The search covers 10 crystals of space group P-62m, looking for a longitudinal speed of sound of 6.39 km/s within 0.08 km/s, and each candidate is calculated individually with PET-OMat-S in UPET. Below are the candidates together with their mean atomic mass, which is known already.

```
candidate,mean atomic mass (u)
ZrHfAl2Fe2,72.56
VNiSi,45.91
NbWSi,101.61
NiRu2,86.94
Hf6Ga2Re,155.18
VPtSi,91.37
HfIrSi,132.93
VPdSi,61.82
CoWGe,105.13
TiNiSi,44.88
```

For crystals of space group P-62m, earlier results show that the longitudinal speed of sound is mostly lower where the mean atomic mass is higher, so the search follows that trend. The search begins with VNiSi, for which the longitudinal speed of sound is 7.14 km/s. That is too high, so the next candidate should have a mean atomic mass that is higher: ZrHfAl2Fe2, with 72.56 u. It gives 5.00 km/s. The last two results, joined by a straight line, suggest a mean atomic mass of about 55.25 u. That makes VPdSi the next choice, with 61.82 u, and it returns 5.90 km/s. Going by the results so far and the rule that guided the search, the crystal we want should have a mean atomic mass somewhere between 45.91 u and 61.82 u, but none of the candidates still untried falls in that range. The closest result came from VPdSi, at 5.90 km/s, so this is where the search ends after three runs.